Calculations with HSE06 in VASP were used to find the biaxial strain in the (0001) plane that brought the density of Zn4CdSe3S2 (R3m) to 4.752 g/cm³, within 0.020 g/cm³. Settings available for the runs: -2.4, -1.2, 0, +1.2 and +2.4 %. Nothing in between could be run.

The first run, at 0 %, gave 4.890 g/cm³. The value so far was too high. Since stretching a crystal usually lowers its density, the next run used +2.4 %, on the side this pointed to, and gave 4.741 g/cm³. The result lay within the tolerance, so the search stopped there.